Aim: to find the strain along [11-20] under uniaxial stress at which the volume per atom of InAgO2 (R-3m) reaches 14.534 Å³, within 0.010 Å³. Method: r2SCAN calculations in the unnamed code. Calculations can be carried out at the following settings only: -3, -2, -1 and 0 %.

The first run is made at 0 % and gives 14.751 Å³.
The current result is too high. It is known that stretching a crystal usually gives it more volume, so the search moves to -1 %, where the value is 14.679 Å³.
Drawing a straight line through the two latest results puts the target near -3.0 %, so the next run is at -3 %. It gives 14.530 Å³.
That lies within the tolerance, and no further runs are needed.